## Screening crystals of space group I4/mmm that contain nitrogen for a target density

I am looking for a crystal among 11 crystals of space group I4/mmm that contain nitrogen whose density is 11.8 g/cm³, give or take 0.3 g/cm³. Each candidate is calculated separately with r2SCAN in VASP.

The table below gives the known mean atomic mass of each candidate.

| candidate | mean atomic mass (u) |
|---|---|
| Hf2NbN3 | 81.98 |
| Ba2MgN2 | 65.40 |
| Y2InN3 | 55.78 |
| Zr2N2O | 45.29 |
| CsN2 | 53.64 |
| ZrHf3C2N2 | 84.84 |
| Hf2Nb2PC2N | 76.47 |
| MgN2 | 17.44 |
| Sc2AlN3 | 26.49 |
| Ba2CdN2 | 83.02 |
| LaN2 | 55.64 |

My choice follows a trend from earlier results for crystals of space group I4/mmm that contain nitrogen: a higher mean atomic mass mostly means a higher density.

The first calculation, for Ba2MgN2, gives a density of 4.6 g/cm³. Since the result is below the target, I picked a crystal with a higher mean atomic mass: ZrHf3C2N2, at 84.84 u. It gives 11.6 g/cm³. This crystal meets the criterion, so I stopped after two runs.